# Finding the pressure that gives SrTi2SnO6 (P4/mmm) a chosen density

The density of SrTi2SnO6 (P4/mmm) is to be brought to 5.58 g/cm³, within 0.01 g/cm³, by a suitable choice of pressure. The calculations use PBEsol in Quantum ESPRESSO 7.5. For this question the available settings are 0, 1.5, 3 and 4.5 GPa. No other values can be computed.

The first run, at 1.5 GPa, gives 5.63 g/cm³. It is known that pressure raises the density. As the value obtained so far is too high, the search moves to 0 GPa, and the result there is 5.58 g/cm³. The result lies within the tolerance, and the search stops here.